We want to know the biaxial strain in the (001) plane for which the maximum zone-centre phonon frequency without LO shift of HfC (rock salt) comes to 459.1 cm⁻¹ within 4.0 cm⁻¹. Calculations with PBE, carried out in Quantum ESPRESSO, will tell us. The calculations in this exercise can only be run at the following settings: -3, -2, -1 and 0 %.

As a starting point we take -3 %, and the result is 515.6 cm⁻¹. Since the first run already sat at an end of the range and came out too high, the search can only move the other way. -1 % gives 456.5 cm⁻¹. This lies within the tolerance of the target, so the search ends here.